**Finding a crystal with a given density among crystals of space group Fd-3m**

The task is to find, among 10 crystals of space group Fd-3m, a crystal whose density is 5.512 g/cm³ within 0.300 g/cm³. We use PBE in VASP 6.6.1 and calculate one candidate after the other. For every candidate, the mean atomic mass is known in advance. Here are the values:

```
candidate	mean atomic mass (u)
MoBr	88
Ga3O4	39
PtGe	134
CdBr	96
NiGe	66
PdGe	90
TiS2	37
RePb	197
Ru	101
Bi2P5	82
```

We pick candidates with one trend in mind. In earlier results for crystals of space group Fd-3m, a higher mean atomic mass mostly came with a higher density. For PdGe, our first candidate, the calculation gives 9.092 g/cm³. We need a lower result, which points to a lower mean atomic mass. TiS2, with 37 u, gives 3.132 g/cm³. A straight line through the last two results puts the target at a mean atomic mass of about 58 u. Of the remaining candidates, NiGe (66 u) comes nearest, and it gives 7.918 g/cm³. Drawing a straight line through the last two points, we expect the target at a mean atomic mass of about 51 u. We pick Ga3O4, whose mean atomic mass of 39 u is nearest, and get 5.635 g/cm³. That is close enough to the target of 5.512 g/cm³, so the search ends with this crystal after four runs.